Which of the crystals that contain phosphorus reaches a chosen band gap

This section searches 11 crystals that contain phosphorus for a band gap of 0.9 eV, with a tolerance of 0.1 eV. We compute the band gap of one candidate after another with r2SCAN+D3(BJ) in VASP. The crystal structures used here come from an earlier relaxation with PBE.

Each candidate comes with a known mean atomic mass, listed here.

| candidate | mean atomic mass (u) |
|---|---|
| Ga3InSb2P2 (Pm) | 78.7 |
| Ba8Bi2AsP (Amm2) | 135.2 |
| ZnPbSbP (Pmm2) | 106.3 |
| Al2PN (R3m) | 24.7 |
| Al5InAs2P4 (Cm) | 43.6 |
| Ga4As3P (I-42m) | 66.8 |
| Ga3SbAsP (Cm) | 72.8 |
| GaInAsP (Pmm2) | 72.6 |
| Al5In3As2P6 (C2) | 50.9 |
| In2AsP (R3m) | 83.9 |
| Al3InSb2P2 (Pm) | 62.7 |

The choice of the next candidate follows a trend seen in earlier results for crystals that contain phosphorus: a higher mean atomic mass mostly comes with a smaller band gap.

The first candidate is In2AsP, and its band gap comes out as 0.3 eV.

Too low a value calls for a lower mean atomic mass. With 50.9 u, Al5In3As2P6 fits, and its calculation yields 1.9 eV.

Drawing a straight line through the two latest results, we expect the target at a mean atomic mass of roughly 71.5 u. GaInAsP, with 72.6 u, lies nearest among the rest. It yields 0.5 eV.

A linear estimate from the last two results places the target near a mean atomic mass of 66.4 u. We take Ga4As3P, the closest of those left at 66.8 u, and obtain 0.9 eV.

With this crystal the search reaches its goal. It takes four runs in all.